**Target mean nearest-neighbour distance of Rb2Ni3S4 (Fmmm) reached through the strain along [010] under uniaxial stress**

Calculations with PBEsol in VASP 6.6.1 are used to find the strain along [010] under uniaxial stress at which Rb2Ni3S4 (Fmmm) has a mean nearest-neighbour distance of 2.435 Å, to within 0.001 Å. Calculations are available for -2.25, -1.5, -0.75 and 0 % only.

At -2.25 %, the first run yields 2.420 Å. It is known that stretching a crystal usually moves its atoms apart. As the current value is too low, -1.5 % is run next and gives 2.427 Å. A straight line through the last two runs reaches the target at about -0.64 %. The nearest available setting, -0.75 %, gives 2.435 Å. This result lies within the tolerance, so no further runs are made.